### Selection by maximum zone-centre phonon frequency without LO shift from crystals of space group R3m that contain sulfur

This entry searches 11 crystals of space group R3m that contain sulfur for a maximum zone-centre phonon frequency without LO shift of 545.3 cm⁻¹ within 10.0 cm⁻¹, calculating one candidate at a time by PET-MAD-S 1.6 in UPET. From earlier calculations, the candidates have the bulk moduli shown here.

| candidate | bulk modulus (GPa) |
|---|---|
| Zn5Te2Se2S | 56.55 |
| Zn4CdSe2S3 | 65.07 |
| Hf4SeS7 | 46.59 |
| MgZn4SeS4 | 68.11 |
| Cu5SeS4 | 90.05 |
| Zn3BeSeS3 | 74.80 |
| CuGeAsS | 68.93 |
| Cd5Te2Se2S | 44.37 |
| ZrTiCS | 160.54 |
| VWCS | 175.49 |
| Hg5Te2Se2S | 42.63 |

For crystals of space group R3m that contain sulfur, earlier results show that a higher maximum zone-centre phonon frequency without LO shift mostly comes with a higher bulk modulus. This guides my choice among the candidates. For Hg5Te2Se2S, the first candidate, the result is 245.8 cm⁻¹. The value falls short of the target. Next comes ZrTiCS, with a higher bulk modulus of 160.54 GPa, and it gives 560.9 cm⁻¹. Since the result lies above the target, I choose a candidate with a lower bulk modulus. It is Cu5SeS4 (90.05 GPa), and the result is 332.8 cm⁻¹. The search ends without a match. From the results so far and the rule that guided the search, the wanted crystal should have a bulk modulus between 90.05 GPa and 160.54 GPa, but none of the untried candidates falls in that range. The closest result was that of ZrTiCS, at 560.9 cm⁻¹.